## Screening silver-doped crystals by change in volume per atom

I searched 13 silver-doped crystals for a change in volume per atom of -2.06 %, allowing 0.10 %. The calculations were made with PBEsol in GPAW, one candidate after another. The table below lists the distance to the site's neighbours of each candidate, as known from earlier calculations.

```
candidate   crystal structure                      defect  mean distance to neighbours (Å)
TlMo3Se3               P6_3/m  Ag-doped, cell of 28 atoms                            3.443
Mg4H7F                   Amm2  Ag-doped, cell of 24 atoms                            1.926
ZnCdTe2                   R3m  Ag-doped, cell of 28 atoms                            2.735
GaCuSe2                 I-42d  Ag-doped, cell of 32 atoms                            2.553
Sr2Sc2As2C              P-6m2  Ag-doped, cell of 28 atoms                            2.816
NaF                 rock salt  Ag-doped, cell of 32 atoms                            2.412
Au                        fcc  Ag-doped, cell of 27 atoms                            2.891
ZnTe              zinc blende  Ag-doped, cell of 32 atoms                            2.694
Zn6TeSeS4                  R3  Ag-doped, cell of 24 atoms                            2.530
SnPb                     R-3m  Ag-doped, cell of 32 atoms                            3.271
Cu3Pt              Cu3Au type  Ag-doped, cell of 32 atoms                            2.659
MnGa2Se4                  I-4  Ag-doped, cell of 35 atoms                            2.584
GePb                     P3m1  Ag-doped, cell of 24 atoms                            3.435
```

Earlier results for silver-doped crystals show that those with a larger distance to the site's neighbours mostly have a smaller change in volume per atom. I used this to guide the choice of candidates.

For Ag-doped Au, the first candidate, the result was -0.15 %.

To bring the value down, the next crystal needed a larger distance to the site's neighbours. I took Ag-doped GePb, with 3.435 Å, and the result was -2.12 %.

This is the crystal sought. The search took two runs in total.